**Matching a wanted longitudinal speed of sound across crystals of four elements**

The task is to find, among 10 crystals of four elements, a crystal whose longitudinal speed of sound is 4.07 km/s within 0.10 km/s. Each candidate is calculated in turn with SevenNet-0, using SevenNet 0.13.0. Each candidate comes with its mean atomic mass, which is already known:

```
candidate   structure  mean atomic mass (u)
Hg3TeSeS         P3m1                 140.1
TaNbAg2O6          C2                  58.6
Zn3In2GeO8         Cm                  44.7
Sn4Te2SeS        C2/m                 105.1
Ti2MnSnO6          R3                  36.5
Ti2MnCdO6          R3                  35.9
Hf6SiSnO16       C2/m                  61.4
CdSiSbN          P3m1                  69.1
CaGaAsO        P6_3mc                  50.2
MgCdSeS          P3m1                  61.9
```

The choice of candidate rests on a trend from earlier results for crystals of four elements. Those with a higher mean atomic mass mostly show a lower longitudinal speed of sound.

For the first candidate, Hg3TeSeS, the result is 2.61 km/s.

The value falls short of the target. A crystal with a lower mean atomic mass is next, Sn4Te2SeS with 105.1 u, and it gives 3.30 km/s.

A straight line through the last two points reaches the target at a mean atomic mass near 66.0 u. Closest among the rest is CdSiSbN, with 69.1 u, giving 3.65 km/s.

The result is too low. With a lower mean atomic mass of 61.4 u, Hf6SiSnO16 is next and gives 6.25 km/s.

The linear estimate from the last two results places the target near a mean atomic mass of 67.9 u. The closest candidate left is MgCdSeS (61.9 u), which yields 4.02 km/s.

This is the crystal sought. It was found after five runs.